Using CP2K with LDA, we search for the pressure at which the maximum zone-centre phonon frequency without LO shift of TiN (rock salt) equals 562.97 cm⁻¹, allowing 2.00 cm⁻¹. Runs can be performed at 0, 3, 6, 9 and 12 GPa, but not at any intermediate setting.

Our first run is at 0 GPa and gives 553.31 cm⁻¹. Starting from an extreme setting, the first result came out too low. This leaves the settings on one side only, and the next run, with 3 GPa, yields 563.69 cm⁻¹. The result falls within the tolerance, and no further runs are needed.